Using VASP with r2SCAN, I searched for the biaxial strain in the (100) plane at which the density of TaPO5 (C2/c) comes to 5.584 g/cm³, within 0.020 g/cm³. For this check, the available settings are -3.6, -2.4, -1.2 and 0 %, so the answer has to come from one of those.

The first calculation, at -2.4 %, gives 5.713 g/cm³. The value so far is too high. Since stretching a crystal usually lowers its density, the next run goes to -1.2 %, which gives 5.586 g/cm³. Close enough to the target of 5.584 g/cm³. Done after two runs.